The aim is a band gap of 3.840 eV (tolerance 0.006 eV) for TiSiO4 (P2), to be reached by varying the strain along [010] under uniaxial stress. Calculations use PBEsol+U in SIESTA. All structures had been relaxed with r2SCAN prior to these calculations. Only the settings -3.6, -2.4, -1.2 and 0 % are admissible for the calculations.

At −3.6 %, the initial calculation yields 3.959 eV. The opening run at the edge of the range produced a value that is too high. With one side excluded, the search continues at −2.4 %, which yields 3.925 eV. From a straight line through the last two runs, the target lies near +0.6 %. Running at the nearest setting, 0 %, yields 3.840 eV. No further adjustment is required, as this result meets the tolerance.